# Searching among crystals of space group P1 for a given band gap

Which of 13 crystals of space group P1 has a band gap of 0.827 eV, within 0.100 eV? We calculate the band gap for one candidate at a time, using HSE06@PBE in GPAW 26.7.0. The atomic positions and cell shapes had already been relaxed with PBE. The present calculations start from those structures.

We start from what is known. The following table lists the mean atomic mass of each candidate.

\begin{tabular}{lr}
\hline
candidate & mean atomic mass (u) \\
\hline
LiAuS2 & 67 \\
CaAlGa3O7 & 32 \\
ZrZn4Si2GeN8 & 37 \\
Na7LiB4O10 & 17 \\
Al5SbAsP3 & 42 \\
Te7Se2 & 117 \\
Al3GaIn2P2N4 & 42 \\
Al3Ga3AsP5 & 43 \\
AlGa3In2As5P & 73 \\
AlGa5In2O12 & 40 \\
MgZnSiGeN4 & 31 \\
Ga3In5O12 & 49 \\
Ga4In4As3P5 & 70 \\
\hline
\end{tabular}

In earlier results for crystals of space group P1, crystals with a higher mean atomic mass mostly show a smaller band gap. The choice of candidate follows this trend.

We begin with Al5SbAsP3. Its band gap comes out as 2.019 eV.

That is too high, so next we pick a crystal with a higher mean atomic mass: LiAuS2, at 67 u. It gives 0.890 eV.

That value is near enough to the target, and we stop here with this crystal.